ScInN2 (P3m1): volume per atom against biaxial strain in the (0001) plane

The task is to find the biaxial strain in the (0001) plane for which the volume per atom of ScInN2 (P3m1) equals 14.81 Å³, allowing 0.02 Å³. Runs are done with r2SCAN in the unnamed code. The available settings are -3, -2, -1 and 0 %. No runs are possible between or beyond them.

First run at 0 %: 14.93 Å³. As the value is too high and stretching a crystal usually gives it more volume, the search moves to -2 %. This gives 14.68 Å³. Drawing a straight line through the last two points puts the target near -1.0 %. The closest setting on offer is -1 %. Result: 14.82 Å³. This is close enough to 14.81 Å³, so the search ends here, after three runs.